Finding a crystal with a given band gap among crystals that contain titanium

Task: find which of 15 crystals that contain titanium had a band gap of 2.13 eV, within 0.10 eV. The band gap was calculated with LDA in GPAW 26.7.0, one candidate at a time. Before these runs, the structures had been relaxed using PBE.

The mean atomic mass of each candidate was already known:

| candidate | structure | mean atomic mass (u) |
|---|---|---|
| ZrHf2TiO8 | Pmm2 | 52.01 |
| TiTaCo6 | P4/mmm | 72.80 |
| TiSiO4 | P-3m1 | 23.32 |
| SrTi2PbO6 | Pmm2 | 48.65 |
| TiAl6W | C2/m | 49.20 |
| Hf2TiSiO8 | Cmm2 | 46.74 |
| Ti3CoRuMo | P4mm | 66.59 |
| CsTiTlAgF6 | F-43m | 60.70 |
| KLaTi2O6 | Pmm2 | 36.97 |
| SrHfTiPbO6 | I-4 | 61.72 |
| HfTiMo2CN3 | P3m1 | 59.04 |
| Ti5SnN8 | R-3m | 33.58 |
| Na2TiMoO6 | Pmm2 | 28.58 |
| ZrHf3TiN5 | Imm2 | 74.46 |
| Li2TiMoO6 | Pmm2 | 25.37 |

The next candidate was chosen using earlier results for crystals that contain titanium, in which a higher mean atomic mass mostly came with a smaller band gap. Run 1 was on TiTaCo6. The band gap came to 0.00 eV. To bring the value up toward the target, a lower mean atomic mass was tried: KLaTi2O6, at 36.97 u, which gave 2.07 eV. The value fell within the tolerance, so the search ended with this crystal.